The pressure is sought at which MgZrTiO5 (Cmc2_1) has a mean nearest-neighbour distance of 1.947 Å, with a tolerance of 0.001 Å. Calculations with rigid-ion Morse in LAMMPS decide the question. Runs can be performed at 0, 2, 4 and 8 GPa, and at no other setting.

The search begins at 0 GPa, where the value obtained is 1.954 Å. The current result is too high, and pressure usually brings the atoms closer together. The search therefore moves to 2 GPa. Result: 1.947 Å. The deviation from 1.947 Å is within the tolerance. The search is complete after two runs.